Among 10 crystals of two elements, a crystal is sought whose minimum direct gap lies within 0.1 eV of 3.8 eV. The minimum direct gap is obtained candidate by candidate from SCAN calculations in VASP. The structures used here were relaxed beforehand with LDA.

The table below gives the known mean atomic mass for every candidate.

| candidate | structure | mean atomic mass (u) |
|---|---|---|
| Rb2Te | P6_3/mmc | 99.5 |
| SiC | wurtzite | 20.0 |
| ZnS | P6_3mc | 48.7 |
| BP | zinc blende | 20.9 |
| SiC | R3m | 20.0 |
| ZrO2 | P4_2/nmc | 41.1 |
| Ta2O5 | Cmmm | 63.1 |
| SiO2 | P4_32_12 | 20.0 |
| Sn3N4 | P6_3/m | 58.9 |
| Ga2S3 | Imm2 | 47.1 |

Earlier results for crystals of two elements show that those with a higher mean atomic mass mostly have a smaller minimum direct gap, and this guides the choice of candidates.

The search started from SiO2, for which the calculated minimum direct gap is 6.3 eV.

The result lies above the target. Accordingly, Ta2O5 was selected, whose mean atomic mass of 63.1 u is higher. Its calculation yielded 3.2 eV.

Joining the last two results by a straight line gives a mean atomic mass of about 54.8 u for the target. Among those left, Sn3N4 (58.9 u) is nearest, and its result was 0.6 eV.

The result for Sn3N4 moved away from the target, contrary to the rule of thumb, which indicates that mean atomic mass is not the only factor. The search continues. Since the value falls short of the target, the next candidate was chosen with a lower mean atomic mass. This is BP, at 20.9 u, and the result was 3.8 eV.

This identifies the crystal sought, and no further candidates need to be examined.